The task is to find the strain along [111] under uniaxial stress at which Li2AuSb (F-43m) has a density of 7.75 g/cm³, within 0.01 g/cm³, using r2SCAN in GPAW 26.7.0. The choice is limited to 0, +0.8, +1.6 and +2.4 %, since runs are possible only there.

The first run, at 0 %, gives 7.79 g/cm³.
The value so far is too high. Since stretching a crystal usually lowers its density, the next setting is +1.6 %, which gives 7.72 g/cm³.
A linear estimate from the last two runs puts the target near +0.91 %. The closest available setting is +0.8 %, which gives 7.75 g/cm³.
This meets the target of 7.75 g/cm³ within the tolerance after three runs.